Which of 11 crystals of space group R3m that contain sulfur had a minimum direct gap of 0.418 eV, within 0.090 eV? To find out, we calculated the minimum direct gap of one candidate at a time, using HSEsol in VASP 6.6.1. The structures used here came from an earlier relaxation with r2SCAN.

The mean atomic mass of each candidate was known beforehand and is listed below.

| candidate | mean atomic mass (u) |
|---|---|
| AlCdSbS | 73 |
| ZnAlAsS | 50 |
| ZnHgTeS | 106 |
| AlHgSbS | 95 |
| IrHS2 | 64 |
| Cd2Hg3Se2S3 | 108 |
| MgZn4S5 | 45 |
| Zn3CdHgS5 | 67 |
| ZnAlSbS | 62 |
| InCdSbS | 95 |
| Cd5Se2S3 | 82 |

Our choice was guided by earlier results for crystals of space group R3m that contain sulfur. In those, a higher mean atomic mass had mostly come with a smaller minimum direct gap.

1. Our first calculation was for AlCdSbS, which gave 0.893 eV.
2. Too high. We moved to a crystal with a higher mean atomic mass and chose Cd5Se2S3, at 82 u. Its result was 1.492 eV.
3. With Cd5Se2S3 the value went the wrong way, even though the rule of thumb said otherwise. The mean atomic mass was clearly not the only factor. We kept searching. Since the value was too high, the next candidate needed a higher mean atomic mass. We took Cd2Hg3Se2S3 (108 u), which gave 0.454 eV.

This crystal met the target of 0.418 eV within the tolerance, so we stopped.